### Selection of a crystal from crystals of space group Pnma by its density

Which of 15 crystals of space group Pnma has a density of 5.042 g/cm³, within 0.200 g/cm³? The density is calculated for one candidate at a time, with PET-OMat-S+D3(BJ) in UPET 0.3.1.

Below, the mean atomic mass, already known for every candidate, is listed.

| candidate | mean atomic mass (u) |
|---|---|
| MgAl2S4 | 30 |
| CuSbS2 | 62 |
| HfPdSi | 104 |
| In2SeS | 85 |
| TiNiGe | 60 |
| BiSBr | 107 |
| LaYSe3 | 93 |
| TaVO5 | 45 |
| Sb2Te3 | 125 |
| HgO | 108 |
| Bi2Se3 | 131 |
| TaCuS3 | 68 |
| LaAsTe | 114 |
| BiSeCl | 108 |
| SrZrO3 | 45 |

For crystals of space group Pnma, earlier results indicate that the mean atomic mass and the density mostly rise together. Candidates were therefore chosen on this basis.

The search begins with Bi2Se3, which gives 7.967 g/cm³.

With the result too high, In2SeS is taken next, as its mean atomic mass of 85 u is lower. It gives 5.057 g/cm³.

The target of 5.042 g/cm³ is matched within the tolerance by this crystal, and the search was closed after two runs.